We looked for the pressure at which the density of VMoN2 (P4/mmm) comes to 7.63 g/cm³, allowing a tolerance of 0.01 g/cm³. Each run used PET-OMat-S in UPET. Bear in mind that we can only look at 0, 3, 6 and 9 GPa, since those are the settings for which runs can be done here.

The first run, at 6 GPa, gives 7.77 g/cm³.

The value so far is too high. Since pressure raises the density, the next setting to try is 0 GPa, which gives 7.63 g/cm³. That meets the target within the tolerance, which ends the search after two runs.